# Pressure needed for a target lattice parameter c in Cu6RhIr (P-6m2)

Search over pressure for Cu6RhIr (P-6m2). Goal: lattice parameter c = 4.1063 Å within 0.0030 Å. Runs: LDA, SIESTA. Runs are available only at 0, 4, 8 and 12 GPa.

Initial setting 0 GPa, result 4.1288 Å. Value so far is too high. Since pressure usually shortens the lattice parameters, the next setting is 4 GPa, which gives 4.1048 Å. That meets the tolerance. No further runs needed.